# Screening of crystals of four elements for a chosen effective electron mass

Which of 10 crystals of four elements has an effective electron mass of 0.27 mₑ, within 0.01 mₑ? To answer this, the effective electron mass was calculated for one candidate at a time with r2SCAN in VASP. Earlier calculations provide the band gap of each candidate, as given in the table below.

```
candidate   structure  band gap (eV)
KNaTeO3            P3           3.86
YScInN3            Cm           1.42
Zn4Si3SnP8         C2           1.57
Si4GeSnO12         C2           4.54
LaAlPbO4         I4mm           2.76
Al2GaP2N         Imm2           1.20
Li2GaInO4        C2/m           3.61
MgSi2SnN4          Cm           1.23
BaSr2Zr3O9     P4/mmm           3.79
Li2CdSnS4       I-42m           2.40
```

Earlier results for crystals of four elements show that those with a larger band gap mostly have a larger effective electron mass. This trend guided the choice of candidates.

1. For Si4GeSnO12, the first candidate, the result is 0.63 mₑ.
2. As the value is above the target, LaAlPbO4 is chosen next for its smaller band gap of 2.76 eV, and it gives 0.55 mₑ.
3. Too high. A crystal with a smaller band gap is chosen, Zn4Si3SnP8 (1.57 eV), and gives 0.40 mₑ.
4. The value lies above the target. The search therefore moves to Al2GaP2N, whose band gap of 1.20 eV is smaller, and obtains 0.26 mₑ.

Hence this crystal is the one being looked for, and no further candidates need to be examined.